Which of 13 crystals that contain calcium has a mean nearest-neighbour distance of 2.6496 Å within 0.0400 Å? Candidates calculated in turn with r2SCAN using VASP. Mean atomic mass of each candidate, already known:

| candidate | structure | mean atomic mass (u) |
|---|---|---|
| CaAu2SiS4 | I222 | 73.8 |
| CaCu2GeTe4 | I-42m | 93.8 |
| CaSb2 | Cmcm | 94.5 |
| CaBr2 | rutile | 66.6 |
| CaTaPd4P4 | C2/m | 77.1 |
| BaCaGe2H4O8 | I-4 | 28.4 |
| SrCaNi8Sn4 | I422 | 76.6 |
| Ca2ZrSnO6 | I4/m | 38.6 |
| Ca5ZnO6 | P-6m2 | 30.1 |
| CaP6 | Pm-3m | 32.3 |
| CaMgO2 | Pmmn | 24.1 |
| CaGeO3 | cubic perovskite | 32.1 |
| Ca3SiTe | P-6m2 | 55.2 |

For crystals that contain calcium, earlier results give a trend: where the mean atomic mass is higher, the mean nearest-neighbour distance is mostly larger. The choice of candidates follows this.

The first candidate, SrCaNi8Sn4, gives 2.5944 Å. To bring the result up, CaTaPd4P4 is calculated next, with a higher mean atomic mass of 77.1 u. It gives 2.3809 Å. Away from the target with CaTaPd4P4, contrary to what mean atomic mass suggested. Continuing the search. To bring the result up, CaCu2GeTe4 is calculated next, with a higher mean atomic mass of 93.8 u. It gives 2.6736 Å. That meets the target of 2.6496 Å, so this crystal is the one looked for. Stopped after three runs.